Runs with PBE in CP2K are used to pin down the biaxial strain in its plane at which the film height of AlGaIn4Te3Se3 (single layer) equals 5.619 Å, to within 0.006 Å. The set-up allows -1.5, -0.75, 0, +0.75 and +1.5 % only, so any answer has to come from one of these.

First run at +1.5 %: 5.492 Å. As the opening run used the end-most setting and the result was too low, the search can only go one way from here. 0 % gave 5.552 Å. By a linear estimate the target sits at about -1.68 %, so the next run is at the nearest available setting, -1.5 %. Result: 5.620 Å. That is within the tolerance of the target, so the search stops here after three runs.